For YCo2 (cubic Laves), which biaxial strain in the (111) plane gives a volume per atom of 15.403 Å³? Within 0.020 Å³ is close enough. Calculations with MACE-MPA-0 in MACE will tell. Calculations can be run at -1.6, -0.8, 0, +0.8 and +1.6 %, and at no other setting.

Run one, at -1.6 %, returns 15.185 Å³. The current value is too low. It is known that stretching a crystal usually gives it more volume. This points towards -0.8 %, which gives 15.298 Å³. Fit a straight line to the last two points. It meets the target at about -0.06 %. So the next run is at 0 %, the nearest setting, and gives 15.410 Å³. The result falls within the tolerance. No further runs are needed.